The question is which of 11 crystals that contain oxygen reaches a formation energy of −1.22 eV/atom within 0.07 eV/atom. Calculations with LDA in CP2K 2026.2 address one candidate at a time.

Known mean atomic mass for all candidates:

```
candidate	structure	mean atomic mass (u)
ZnCd5O6	P-3m1	60
CrNiO4	Cmcm	29
ZnSnO2	P4/nmm	54
ZrTiPb2O6	Pmm2	65
TiSi2O6	C222	22
ZrTiPb2O6	Amm2	65
TiO2	rutile	27
Y2GaInO6	P-6m2	46
KTlO2	R-3m	69
SiO2	P3_221	20
YGaO3	R3c	41
```

Earlier results for crystals that contain oxygen show that those with a higher mean atomic mass mostly have a higher formation energy. This guides the choice of candidates.

First candidate: ZrTiPb2O6 (Pmm2). Its formation energy is −2.65 eV/atom. Below target. KTlO2, whose mean atomic mass is higher at 69 u, gives −1.28 eV/atom. This is the crystal that was sought. The search ends.